At what share of As replaced by P is the mean nearest-neighbour distance of NaScAg2As2 (P-62m) equal to 2.757 Å, within 0.004 Å? PBE calculations in GPAW give the answer. Calculations can be done at 0, 33.3, 50, 83.3 and 100 % and at no other setting.

The first run, at 33.3 %, gives 2.695 Å. The result is too low, and a single run cannot tell which way to move. At 50 % it is 2.687 Å. Wrong direction. The next run is on the other side, at 0 %, with 2.756 Å. Close enough to the target. Search finished after three runs.